Question: at which pressure does the mean nearest-neighbour distance of IrMoO4 (Cmmm) reach 1.963 Å, within 0.003 Å? Calculations with PBE in the unnamed code are used to answer it. Runs are available only at 0, 5, 10, 15 and 20 GPa.

At 15 GPa, the starting point, the result is 1.950 Å.
At this stage the value is too low. Given that pressure usually brings the atoms closer together, 5 GPa is the setting to try. It returns 1.975 Å.
From the last two points, a linear estimate places the target at about 9.8 GPa. The run at 10 GPa, the closest setting, returns 1.962 Å.
Since this is within tolerance, the search ends after three runs.